At which pressure does the band gap of SnO2 (rutile) come to 1.42 eV, within 0.02 eV? This was determined from LDA calculations in ABINIT 10.8.3. Within this study, runs can be made at 0, 1.5, 3 and 6 GPa and at no other setting.

The first run, at 0 GPa, gives 1.12 eV. 1.5 GPa was tried next, because the first run, made at the end of the range of settings, gave a value that was too low and left candidates on one side only. It gave 1.20 eV. Linear estimation from the last two results places the target near 5.6 GPa, so we ran 6 GPa, which yields 1.43 eV. Since this result is within the tolerance, no further runs were needed. In total, the search took three runs.